Among 16 crystals of space group P4/mmm, one with a mean nearest-neighbour distance of 2.5726 Å, within 0.0300 Å, is sought. Calculations with PET-OMat-S in UPET 0.3.1 are run one candidate at a time.

For each candidate, the known mean atomic mass is shown in the table.

| candidate | mean atomic mass (u) |
|---|---|
| Zn3SnS4 | 55 |
| NaLaBiI | 124 |
| Mn3Co | 56 |
| K2TaSbO6 | 48 |
| LiCdCu6 | 63 |
| Ba2CuWO6 | 62 |
| Al4CoNiCu2 | 44 |
| PtW2Si5 | 88 |
| GaPt6Pb | 181 |
| LiMgAg2 | 62 |
| Ta2NbRu3 | 126 |
| GaAuRe2 | 160 |
| La2AlBiO6 | 61 |
| ScPb2PO6 | 59 |
| TiAl5Cu | 35 |
| AgBiSe2 | 119 |

We choose candidates using a trend in earlier results for crystals of space group P4/mmm. In these, the mean nearest-neighbour distance is mostly larger when the mean atomic mass is higher. The first candidate is AgBiSe2. Its mean nearest-neighbour distance comes out at 2.9206 Å. Since the value is too high, we move to a lower mean atomic mass. The candidate is LiCdCu6 (63 u), which gives 2.5705 Å. This matches the target of 2.5726 Å. The search stops with this crystal.